**Biaxial strain in the (10-10) plane as a handle on the mean nearest-neighbour distance of InCuSe2 (R3m)**

The question is at which biaxial strain in the (10-10) plane the mean nearest-neighbour distance of InCuSe2 (R3m) reaches 2.487 Å, within 0.001 Å. I answered it with PBE calculations in VASP 6.6.1. Only -2.25, -1.5, -0.75 and 0 % are available as settings for the runs, so intermediate values can't be checked directly.

Starting at -0.75 %, the result is 2.494 Å.

The value so far is too high. Since stretching a crystal usually moves its atoms apart, the next setting to try is -1.5 %, which gave 2.487 Å. That's within the tolerance, so the search is done.